# The band gap of KCSN (Pbcm) as a function of thickness of a film with (010) faces, with a search for a target value

I look for the thickness of a film with (010) faces at which the band gap of KCSN (Pbcm) comes to 4.257 eV, within 0.010 eV, using PBE in CP2K. I used structures that had been relaxed beforehand with r2SCAN. I can give results for 6.6, 9.9, 13.1 and 16.4 Å only, since these are the settings at which runs are possible.

My first run is at 16.4 Å and yields 4.170 eV. The first run uses the setting at one end of the range and gives a value that is too low. Only settings on one side remain, so 9.9 Å comes next. It gives 4.258 eV. This falls within the tolerance, so I ended the search.